The aim is to find the pressure giving Se (R-3) a minimum direct gap of 1.506 eV, accurate to 0.030 eV. Each run is an rSCAN calculation in GPAW. The crystal structures were relaxed beforehand with HSE06+D3. Only the settings 0, 1.5, 3 and 4.5 GPa are available for runs.

We start at 0 GPa, which gives 1.961 eV. With the first run at the end of the available range and its result too high, the search can only move one way. Next is 3 GPa, which gives 1.501 eV. The result lies within the tolerance, which ends the search after two runs. Between the runs, the value would be exactly 1.506 eV at about 2.97 GPa, by interpolation.